Which of 9 crystals that contain lanthanum has an effective electron mass of 1.06 mₑ, within 0.02 mₑ? We calculate the effective electron mass for one candidate at a time with vdW-DF-C09 in SIESTA. Before these calculations, the structures were relaxed with a different method, PBE. The following table summarises what earlier calculations tell us about the minimum direct gap of each candidate.

```
candidate      structure  minimum direct gap (eV)
LaLu2YO6             R32                     3.39
La2LuAlO6             Pm                     3.93
La3BiCl4O4          I4mm                     3.90
KLaZr2O6            Imm2                     3.58
La2YSc3O9          P-3m1                     2.68
LaYSc2O6             R32                     3.93
LaYAl2O6             R32                     4.55
La3LuCl4O4          I4mm                     4.20
NaLaTi4Pb2O12      P-42m                     1.78
```

Earlier results for crystals that contain lanthanum show that those with a larger minimum direct gap mostly have a larger effective electron mass, and we use this to guide the choice.

We start with LaLu2YO6, which gives 0.51 mₑ. Too low, so we move to a larger minimum direct gap and try La3LuCl4O4 (4.20 eV). Its result is 1.05 mₑ. This is the crystal we were looking for, and the search ends here.